Runs with PBE in VASP are used to locate the biaxial strain in the (0001) plane at which the in-plane stress of NbMoN2 (P6_3/mmc) equals -17.60 GPa, within 3.00 GPa. Only the following settings are open for runs: -3, -1.5, +1.5 and +3 %.

Starting at +1.5 %, the result is 9.45 GPa. The value is too high. More stretching needs more tensile stress, so the search moves to -3 %, which gives -23.85 GPa.

From a linear estimate through the last two points, the target lies at about -2.2 %. The nearest setting available is -1.5 %, which gives -11.34 GPa. Search ended without a match. The results for -3 % and -1.5 %, which are neighbouring settings, lie on either side of -17.60 GPa, both outside tolerance. -3 % is closest at -23.85 GPa. Interpolated setting for the target: about -2.3 %.